For 9 crystals that contain lead, the aim was to find one with an effective electron mass of 0.264 mₑ, within 0.020 mₑ. The effective electron mass was obtained one candidate at a time, with r2SCAN in GPAW. For each candidate the band gap was known beforehand from earlier calculations, as shown in the following table.

| candidate | band gap (eV) |
|---|---|
| CdHgPbTe2Se (Cm) | 0.928 |
| BaSn2PbO6 (P4/mmm) | 1.913 |
| Ge2PbTe3 (Immm) | 0.546 |
| ZrHfPb2O6 (Fm-3m) | 2.869 |
| MgCdGePbO6 (R3) | 1.025 |
| ZrIn2PbO6 (R32) | 2.254 |
| BaHf2PbO6 (P4/mmm) | 3.932 |
| SnPbBiSbCl2O4 (Amm2) | 2.489 |
| TaPb2BiO6 (Pmm2) | 1.702 |

For crystals that contain lead, a larger band gap has been found in earlier results to go mostly with a larger effective electron mass. The choice was guided by this.

For ZrHfPb2O6, the first candidate, the effective electron mass came out as 0.286 mₑ. Too high a result was obtained, and the next candidate, SnPbBiSbCl2O4, was picked for its smaller band gap of 2.489 eV. Its result is 0.451 mₑ. Against the rule of thumb, SnPbBiSbCl2O4 took the result further from the target. Evidently the band gap is not the only thing that matters, and the search went on. To bring the result down, TaPb2BiO6 was taken next, as its band gap of 1.702 eV is smaller. It gave 0.575 mₑ. The rule of thumb did not hold for TaPb2BiO6: its result lies further from the target. So more than the band gap counts, and further candidates were calculated. To bring the result down, CdHgPbTe2Se was taken next, as its band gap of 0.928 eV is smaller. It gave 0.253 mₑ. With this value the target of 0.264 mₑ is reached within the tolerance, and this crystal was taken as the answer after four runs.